This memo tracks a search: for MnGaCo2 (Heusler), what strain along [110] under uniaxial stress brings the mean nearest-neighbour distance to 2.4720 Å within 0.0008 Å? Each run uses SevenNet-l3i5 in SevenNet. We can run the calculations at 0, +1.5, +3 and +4.5 % and at no other settings.

Starting point: +4.5 %, which gives 2.4610 Å. The starting run used an end-of-range setting, and the result undershot. Only one side is left to try, so +1.5 % comes next, with a result of 2.4716 Å. The search ends here, since this is within the tolerance. Total: two runs.